The question here: at what pressure does the volume per atom of Ta2C (CdI2 type) reach 13.51 Å³, within 0.02 Å³? We answer it with PBEsol calculations in VASP 6.6.1. In this set of calculations, runs are possible at 0, 2.5, 5 and 7.5 GPa and nowhere in between.

The first run, at 5 GPa, gives 13.39 Å³.

We are too low at the moment. Recall that pressure lowers the volume per atom. Following that, we try 2.5 GPa next, which gives 13.51 Å³. That is within the tolerance, so the search ends here after two runs.